### Defect formation energy across zinc vacancies: searching for a target value

Out of 8 zinc vacancies, the goal is one with a defect formation energy of 2.86 eV, within 0.20 eV. Candidates are calculated one after another with PBEsol in GPAW 26.7.0. The outward shift of the neighbours of every candidate is available from previous calculations, listed below.

<table>
<tr><th>candidate</th><th>crystal structure</th><th>defect</th><th>mean outward shift of neighbours (Å)</th></tr>
<tr><td>MgZnS2</td><td>P-4m2</td><td>Zn vacancy, +1.5% biaxial strain in the (001) plane, cell of 31 atoms</td><td>0.056</td></tr>
<tr><td>ZnCdTe2</td><td>P-4m2</td><td>Zn vacancy, cell of 31 atoms</td><td>-0.190</td></tr>
<tr><td>LiZn</td><td>CsCl type</td><td>Zn vacancy, cell of 31 atoms</td><td>-0.135</td></tr>
<tr><td>Zn2Cd2TeSe3</td><td>P3m1</td><td>Zn vacancy (next to 1 Se and 3 Te), cell of 31 atoms</td><td>-0.160</td></tr>
<tr><td>ZnGeAs2</td><td>I-42d</td><td>Zn vacancy, cell of 31 atoms</td><td>-0.295</td></tr>
<tr><td>ZnCdO2</td><td>P3m1</td><td>Zn vacancy (site 3 of 3), cell of 35 atoms</td><td>0.331</td></tr>
<tr><td>ZnSiO3</td><td>Imm2</td><td>Zn vacancy, cell of 29 atoms</td><td>0.097</td></tr>
<tr><td>MgZn2</td><td>cubic Laves</td><td>Zn vacancy, cell of 23 atoms</td><td>-0.074</td></tr>
</table>

Earlier results for zinc vacancies show that those with a larger outward shift of the neighbours mostly have a higher defect formation energy. That is a useful guide when choosing the next candidate. For the Zn vacancy in MgZn2, the first one tried, the defect formation energy is 0.41 eV. Too low. A larger outward shift of the neighbours should help, so the Zn vacancy in ZnSiO3 is next, with an outward shift of the neighbours of 0.097 Å, and it gives 4.72 eV. Drawing a straight line through the last two points, the target sits near an outward shift of the neighbours of 0.023 Å. The closest remaining crystal is the Zn vacancy in MgZnS2, at 0.056 Å, which gives 4.66 eV. So the search ends without a hit. Going by the results so far and the rule that guided the search, the crystal we want should have an outward shift of the neighbours between -0.074 Å and 0.056 Å, but none of the candidates left untried falls in that window. The closest we got was the Zn vacancy in MgZnS2's, at 4.66 eV, after three runs.